For HfTi4N5 (Immm), the aim is to find the pressure at which the lattice parameter b comes to 4.285 Å, within 0.003 Å, using SevenNet-l3i5 calculations in SevenNet 0.13.0. Only the settings 0, 4, 8, 12 and 16 GPa were available for the runs.

At 0 GPa, the first run yields 4.320 Å. It is known that pressure usually shortens the lattice parameters. With the present value too high, the next run therefore uses 4 GPa, which yields 4.302 Å. A straight line through the last two runs reaches the target at about 7.8 GPa. The nearest available setting is 8 GPa, and it gives 4.284 Å. This is within the tolerance, so the search ends here.